There are 8 crystals of space group I-42d to choose from, and the aim is a net spin moment per atom of 0.4 μB, within 0.1 μB. Each candidate's net spin moment per atom is computed separately at the PBE level in VASP.

The table below lists the mean nearest-neighbour distance of each candidate, taken from calculations carried out previously.

| candidate | mean nearest-neighbour distance (Å) |
|---|---|
| MnCdTe2 | 2.775 |
| CoCl2 | 2.260 |
| CrS2 | 2.179 |
| KNiO2 | 2.074 |
| NaCrN2 | 1.958 |
| KMnO2 | 2.108 |
| VS2 | 2.214 |
| KCoO2 | 2.073 |

Earlier results for crystals of space group I-42d show that those with a larger mean nearest-neighbour distance mostly have a larger net spin moment per atom, and this guides the choice of candidate. For CoCl2, the first crystal calculated, the net spin moment per atom is 1.0 μB. Being too high, the result points towards a smaller mean nearest-neighbour distance. The choice falls on NaCrN2 (1.958 Å), which gives 0.2 μB. The two most recent results, taken as lying on a straight line, indicate a mean nearest-neighbour distance of approximately 2.034 Å. KCoO2, with 2.073 Å, is closest to this and yields 0.0 μB. Against expectation, KCoO2 lies further from the target than before, which shows that the mean nearest-neighbour distance alone does not decide the outcome. We proceed with the search. As the result falls short of the target, the next candidate should have a larger mean nearest-neighbour distance. VS2, with 2.214 Å, yields 0.3 μB. As the value lies within the tolerance of the target, this crystal is the one sought, found after four runs.